Target density in crystals of space group Cmcm

The task is to find, among 12 crystals of space group Cmcm, one with a density of 6.266 g/cm³, within 0.300 g/cm³. Candidates are calculated one by one with r2SCAN in VASP. The following table gives the mean atomic mass, known in advance, for all candidates:

```json
[
  {"candidate": "GaP", "mean atomic mass (u)": 50.3},
  {"candidate": "TiSi2", "mean atomic mass (u)": 34.7},
  {"candidate": "KB3H8", "mean atomic mass (u)": 6.6},
  {"candidate": "HfSi2", "mean atomic mass (u)": 78.2},
  {"candidate": "PbS", "mean atomic mass (u)": 119.6},
  {"candidate": "Cu", "mean atomic mass (u)": 63.5},
  {"candidate": "Ge", "mean atomic mass (u)": 72.6},
  {"candidate": "Au", "mean atomic mass (u)": 197.0},
  {"candidate": "LaIn2Rh", "mean atomic mass (u)": 117.9},
  {"candidate": "Al", "mean atomic mass (u)": 27.0},
  {"candidate": "ZrSi2", "mean atomic mass (u)": 49.1},
  {"candidate": "Ta3N5", "mean atomic mass (u)": 76.6}
]
```

Earlier work on crystals of space group Cmcm links mean atomic mass to density. A higher mean atomic mass mostly comes with a higher density. The choice of candidates follows this.

1. The first candidate is Ta3N5. Its density comes out at 9.900 g/cm³.
2. The result is above the target, so we pick a crystal with a lower mean atomic mass. This is TiSi2, with 34.7 u. It yields 4.061 g/cm³.
3. A linear estimate from the last two results points to a mean atomic mass of about 50.5 u. The closest candidate left is GaP, with 50.3 u. Its result is 4.527 g/cm³.
4. The result is below the target, so we pick a crystal with a higher mean atomic mass. This is Ge, with 72.6 u. It yields 6.460 g/cm³.

This crystal meets the target. No further candidates are needed.